Which share of Cu replaced by Ag brings the lattice parameter c of AlCu (P-1) to a set value

The task is to find the share of Cu replaced by Ag at which the lattice parameter c of AlCu (P-1) reaches 6.3853 Å, within 0.0100 Å. We answer it with SevenNet-0 calculations in SevenNet 0.13.0. Here the available settings are 0, 6.67, 10 and 20 %, and results exist for no others.

At 10 %, the first run gives a value of 6.4981 Å.

This is too high, and with a single run it is not clear which way to go, so a second run is made at 0 %. It gives 6.3844 Å.

With this result inside the tolerance, the search is finished.